# Tuning the strain along [100] under uniaxial stress to reach a chosen volume per atom for Ti2NbWO8 (Immm)

We wanted to find the strain along [100] under uniaxial stress at which the volume per atom of Ti2NbWO8 (Immm) came to 10.91 Å³, within 0.01 Å³, and answered this with LDA calculations in VASP. Runs could be carried out only at 0, +1.5, +3 and +4.5 %, so the search was restricted to these settings.

The search started with a run at 0 %, which gave 10.75 Å³. The result so far was too low. Since stretching a crystal usually gives it more volume, the next run used +3 %, which gave 10.86 Å³. Treating the last two results as lying on a straight line gave an estimate of about +4.4 %, so the next run was made at +4.5 %, yielding 10.91 Å³. The result was close enough to 10.91 Å³, within the tolerance, and the search stopped here.